**Adjustment of share of Zr replaced by Ti to reach the required density of ZrHfS4 (P-3m1)**

Calculations with r2SCAN+D3(BJ) in the unnamed plane-wave code were run to find the share of Zr replaced by Ti that brought the density of ZrHfS4 (P-3m1) to 4.867 g/cm³ within 0.007 g/cm³. Runs were possible only at 0, 25, 50, 75 and 100 %.

The search started at 75 %, which gave 4.764 g/cm³. This was too low. With only one run, the direction was not yet known, so a second run was made at 25 %. It gave 4.845 g/cm³. A straight line through the last two runs reached the target at about 11 %. The nearest available setting was 0 %, which gave 4.882 g/cm³. The search was closed with no setting inside the tolerance. Results for 0 % and 25 %, which were neighbours in the available set, lay on either side of 4.867 g/cm³. 0 % gave the closer value, 4.882 g/cm³. A straight-line fit between them reached the target at approximately 10 %.

A complete log of the runs, in order of execution, follows.

```
share replaced (%)  density (g/cm³)
75                            4.764
25                            4.845
0                             4.882
```